Finding a target substitution energy among palladium-doped crystals

A substitution energy of 3.981 eV, within 0.300 eV, is looked for among 11 palladium-doped crystals. Candidates are calculated singly with PBEsol in the unnamed plane-wave code.

Values of distance to the site's neighbours, known for each candidate from previous calculations, are summarised in the following table.

```
candidate,crystal structure,defect,mean distance to neighbours (Å)
SmCu4Ag,F-43m,"Pd-doped, cell of 24 atoms",2.955
CuPt7,Fm-3m,"Pd-doped, cell of 32 atoms",2.740
Ag2O3,Fdd2,"Pd-doped, cell of 30 atoms",1.975
AlPt3,I4/mcm,"Pd-doped, cell of 32 atoms",2.745
SrPt3P,P4/nmm,"Pd-doped, cell of 30 atoms",2.391
In2O3,R-3c,"Pd-doped, cell of 30 atoms",2.111
TiN,rock salt,"Pd-doped, cell of 54 atoms",2.284
CuRh2Si,Heusler,"Pd-doped, cell of 32 atoms",2.548
LaInCu2,Heusler,"Pd-doped, cell of 32 atoms",2.958
SrTiO3,I4/mcm,"Pd-doped, cell of 40 atoms",1.975
GaCuTe2,R3m,"Pd-doped, cell of 28 atoms",2.582
```

Among palladium-doped crystals, a larger distance to the site's neighbours has mostly been found together with a lower substitution energy in earlier results. The choice of the next candidate was guided by this.

For Pd-doped CuRh2Si, the first candidate, a substitution energy of 0.105 eV is calculated.

Too low a value is found, so the search moves to a smaller distance to the site's neighbours. For Pd-doped In2O3, with 2.111 Å, 3.929 eV is obtained.

Since the result lies within the tolerance of the target, the search among the crystals is ended here, after two runs.